The pressure that gives CdHgPBr (Pmm2) a chosen minimum direct gap

Runs with PBEsol in VASP search for the pressure that brings the minimum direct gap of CdHgPBr (Pmm2) to 1.126 eV, within 0.020 eV. The available settings are 0, 2, 4, 6 and 8 GPa, and nothing in between can be run.

The first run, at 0 GPa, gives 1.075 eV. Run one took an extreme setting and fell short. Settings on one side are all that is left. Trying 2 GPa gives 1.135 eV. This lies within the tolerance. Done in two runs. For exactly 1.126 eV, interpolation between runs gives about 1.70 GPa.